**Searching crystals that contain nickel for a given formation energy**

There are 13 crystals that contain nickel to choose from. We look for one with a formation energy of -0.29 eV/atom, within 0.04 eV/atom, calculating one candidate at a time with AM05 in VASP. The volume per atom of each candidate has been calculated before. The table that follows reports these results.

| candidate | volume per atom (Å³) |
|---|---|
| Mn2Ni5Pt (P4/mmm) | 11.412 |
| AlNiAgPt (F-43m) | 13.930 |
| ZnNiCu2 (P4/mmm) | 11.414 |
| NiCu (Cmmm) | 10.813 |
| MnNi3 (Cu3Au type) | 10.718 |
| AlNiCu (P3m1) | 12.041 |
| NiPtIr2Si4 (Pm) | 13.734 |
| MnNi2Sb (Heusler) | 13.242 |
| ZnNiPd2 (P4/mmm) | 13.038 |
| NiAu (R-3m) | 13.879 |
| HfNi2Si2 (I4/mmm) | 13.168 |
| FeCoNi5Pd (P4/mmm) | 11.069 |
| CoNiC2 (P4/mmm) | 7.573 |

Among crystals that contain nickel, a larger volume per atom has in earlier results mostly gone together with a lower formation energy. The search draws on this tendency. For FeCoNi5Pd, the first candidate, the calculation yields 0.00 eV/atom. Since the value is too high, the next candidate should have a larger volume per atom. For AlNiCu (12.041 Å³), the result is -0.14 eV/atom. A straight line through the last two results puts the target at a volume per atom of about 13.082 Å³. Among the remaining candidates, ZnNiPd2 comes nearest with 13.038 Å³, and it gives -0.28 eV/atom. The result falls within the tolerance around the target. This crystal is therefore the one looked for, found after three runs.